### On the pressure at which MgPbSeS (R3m) attains a prescribed lattice parameter a

For MgPbSeS (R3m), the aim is a lattice parameter a of 4.11 Å, within 0.01 Å, and the quantity to be varied is the pressure. The calculations were carried out at the RPBE level in SIESTA 5.4.2. Calculations are, however, available only at 0, 2, 4 and 6 GPa, so the answer must be drawn from these settings alone.

At 0 GPa, the calculation yields 4.26 Å.

Because pressure usually shortens the lattice parameters, a value that is too high indicates which side of the range to explore. The next run, at 4 GPa, yields 4.11 Å.

The result lies within the tolerance, so no further runs are needed.